The problem is to find the pressure at which the mean nearest-neighbour distance of YC2 (I4/mmm) reaches 1.683 Å, within 0.001 Å. Calculations with PBE in VASP 6.6.1 are used to answer it. The search is restricted to the settings at which runs can be performed, namely 0, 3, 6 and 12 GPa.

The first run, at 12 GPa, gives 1.661 Å. As the value found so far is too low and pressure usually brings the atoms closer together, the search continues with 6 GPa. The result at this setting is 1.671 Å.

From a linear estimate based on the last two runs, the target should be reached at about -1.2 GPa. The run at 0 GPa, the nearest possible setting, gives 1.683 Å. This agrees with the target within the tolerance, and the search concludes.

All of the runs described so far are summarised below in the order of their execution.

\begin{tabular}{lr}
\hline
pressure (GPa) & mean nearest-neighbour distance (Å) \\
\hline
12 & 1.661 \\
6 & 1.671 \\
0 & 1.683 \\
\hline
\end{tabular}